**Screening crystals of the Cu3Au type by transverse speed of sound**

To find which of 15 crystals of the Cu3Au type reaches a transverse speed of sound of 3.4 km/s (within 0.1 km/s), I ran PBEsol in VASP 6.6.1 on one candidate after another. Earlier calculations give the volume per atom of each candidate, listed in the table below.

| candidate | volume per atom (Å³) |
|---|---|
| HfRh3 | 14.7 |
| MnAg3 | 16.3 |
| MnAu3 | 16.5 |
| Zn3Pb | 19.0 |
| NiMo3 | 14.0 |
| Co3Ir | 11.2 |
| CeSn3 | 24.9 |
| Pt3Ir | 14.8 |
| AgRh3 | 14.2 |
| AuPt3 | 15.5 |
| ZrIr3 | 15.2 |
| NbRh3 | 14.2 |
| AlPd3 | 14.2 |
| PdIr3 | 14.2 |
| NbZn3 | 14.6 |

For crystals of the Cu3Au type, earlier results show that those with a larger volume per atom mostly have a lower transverse speed of sound, so I used that to guide the choice. The first candidate is AlPd3, and its transverse speed of sound comes out as 2.5 km/s. The value is too low, so Co3Ir is tried next for its smaller volume per atom of 11.2 Å³. It gives 3.4 km/s. So Co3Ir, at 3.4 km/s, meets the target of 3.4 km/s after two runs.